Using LDA in VASP, we vary the biaxial strain in the (0001) plane for ScAlN2 (R-3m) until its density comes to 4.416 g/cm³, within 0.010 g/cm³. The set of possible settings is limited to -1, 0, +1 and +2 %.

We start at 0 % and obtain 4.348 g/cm³. So far the result is too low, and stretching a crystal usually lowers its density. That points to −1 % as the next setting. It gives 4.420 g/cm³. That is close enough to the target of 4.416 g/cm³, and the search stops.